Thickness of a film with (10-10) faces as a means to set the surface energy of InP (wurtzite)

For InP (wurtzite), the surface energy is to reach 0.598 J/m², within 0.001 J/m². The thickness of a film with (10-10) faces needed for this is found with PBEsol calculations in Quantum ESPRESSO. Values can be obtained at 3.6, 7.2, 10.8 and 14.4 Å, but not in between.

Starting at 14.4 Å, the value is 0.601 J/m².

Too high a result at the end of the range leaves only one direction open. The first run gave such a result. The next run therefore uses 7.2 Å. It yields 0.582 J/m².

The runs at 7.2 Å and 14.4 Å lie on either side of the target. The next one is at 10.8 Å, between them. The result is 0.598 J/m².

That is within the tolerance, so no further run is needed.